Of 10 crystals of space group F-43m, the aim was to identify one with a density of states near the Fermi level of 0.384 states/eV per atom, to within 0.020 states/eV per atom. The density of states near the Fermi level was obtained with PBE in FLEUR MaX-R8.1, candidate by candidate. Relaxation of the crystal structures had been carried out beforehand with r2SCAN. The search made use of the mean atomic mass, known for every candidate, as listed in the following table.

```
candidate  mean atomic mass (u)
AuHg2Bi                     202
InAuPdSn                    134
InAuPdSb                    135
InAuPdBi                    157
Li2AuSb                      83
SrNbTlWO6                    66
Mg2InTl                      92
Mg2GaTl                      81
Mg2AlTl                      70
KSrNbWO6                     50
```

Earlier results for crystals of space group F-43m showed that those with a higher mean atomic mass mostly had a higher density of states near the Fermi level, and this guided the choice of candidates.

The search began with KSrNbWO6, which gave 0.237 states/eV per atom.

As the result lay below the target, Mg2GaTl was taken next for its higher mean atomic mass of 81 u, and it gave 0.390 states/eV per atom.

With this result the crystal being looked for had been found, after two runs.